**Selection from crystals of space group R-3m by longitudinal speed of sound**

The search covers 13 crystals of space group R-3m, with a target longitudinal speed of sound of 4.313 km/s and a tolerance of 0.200 km/s. Calculations are made with PET-OMat-S in UPET 0.3.1, one candidate at a time.

Earlier calculations give the following values of volume per atom for the candidates.

| candidate | volume per atom (Å³) |
|---|---|
| ZnBe6Ni | 8.946 |
| Hf2PN | 14.685 |
| CoPdSe2 | 18.587 |
| Pb5TeSe4 | 31.079 |
| SiSn4 | 33.206 |
| Hf2Nb3N5 | 11.306 |
| ZrTaC2 | 12.041 |
| AlNi2Cu2 | 11.860 |
| SiC4 | 7.647 |
| AuAsO2 | 14.887 |
| Li2MgMnPd4 | 14.563 |
| Sc5Ga2N7 | 11.040 |
| Ti4TaC5 | 10.429 |

In choosing among the candidates, use is made of the observation that, for crystals of space group R-3m, a larger volume per atom mostly goes with a lower longitudinal speed of sound.

First, AlNi2Cu2 is calculated. Its longitudinal speed of sound is 5.440 km/s.

The result is too high. AuAsO2, whose volume per atom is larger at 14.887 Å³, follows and gives 3.974 km/s.

The linear estimate based on the last two results is a volume per atom of 14.187 Å³. Li2MgMnPd4, with 14.563 Å³, is the closest candidate left, and 4.327 km/s is obtained.

This matches 4.313 km/s within the tolerance, so the search is concluded with this crystal.